The question is at which biaxial strain in the (010) plane the band gap of AlGa4In3As8 (Pm) reaches 0.77 eV, within 0.02 eV, and HSE06 calculations in VASP 6.6.1 are used to find it. Before these calculations, all structures had been relaxed with r2SCAN. The choice is restricted to -1, 0, +1 and +2 %, since those are the only settings at which runs can be made.

The first run, at +2 %, gives 0.41 eV.

The first run used the setting at the very end of the range, and its result was too low, so the search continued with the settings on the only side left, beginning with +1 %. It gave 0.57 eV.

A linear estimate from the last two results points to roughly -0.3 %. Running at 0 %, the nearest setting to that, gives 0.71 eV.

The last step went the right way but not far enough, so the next run is further on at -1 %, giving 0.81 eV.

The search ends without a match. Between -1 % and 0 %, two adjacent settings, the result passes through 0.77 eV, but neither falls within the tolerance. The nearer of the two is -1 %, giving 0.81 eV, and a linear estimate places the target near -0.6 %.

The table below lists every run from the steps above, in the order they were carried out.

| strain (%) | band gap (eV) |
|---|---|
| 2 | 0.41 |
| 1 | 0.57 |
| 0 | 0.71 |
| -1 | 0.81 |